We wish to identify which of 13 crystals of three elements comes within 0.200 eV of a band gap of 3.829 eV. Each candidate is calculated separately in the unnamed plane-wave code with r2SCAN+D3(BJ). The crystal structures used here had previously been relaxed with r2SCAN. For every candidate the mean atomic mass is already known, as listed in the following table.

| candidate | structure | mean atomic mass (u) |
|---|---|---|
| GaIn5N6 | P31m | 61 |
| ZrTiO4 | C2/m | 34 |
| LaNbSe4 | I4_1/a | 91 |
| Ge3SnO8 | C2 | 39 |
| RbTe2Se6 | R-3m | 90 |
| LaNbO4 | I4_1/a | 49 |
| Al3InO6 | R-3 | 29 |
| SrHfO3 | R-3 | 63 |
| ScAl3O6 | R-3 | 22 |
| GeSnO4 | I4_1md | 43 |
| TaGaO4 | C2/m | 52 |
| Zr4HfSe10 | Immm | 89 |
| YCuS2 | Pnma | 54 |

It helps to know a trend seen in earlier results for crystals of three elements: a higher mean atomic mass usually comes with a smaller band gap. We rely on this trend when picking candidates. A first calculation is made for Al3InO6. The result is 4.560 eV. Since the value is too high, the next candidate should have a higher mean atomic mass. We take Ge3SnO8 (39 u) and find 3.517 eV. A straight line through the last two results places the target at a mean atomic mass of about 36 u. Of the remaining candidates, ZrTiO4 comes nearest, with 34 u, and it gives 3.782 eV. Its value matches the target of 3.829 eV within the tolerance, so this crystal is the one we sought.